At what share of Pt replaced by Ag does the longitudinal speed of sound of Pt (fcc) reach 4.029 km/s, to within 0.020 km/s? In this example we answer that question with PBEsol calculations in VASP 6.6.1. We are limited to a fixed set of settings here, namely 25, 50, 75 and 100 %, so no other values can be chosen.

We begin at 75 %, which gives 3.970 km/s. We are below the target, and we cannot tell from one result which way to go. A run at 50 % gives 4.018 km/s. This lies within the tolerance, so the search is finished after two runs.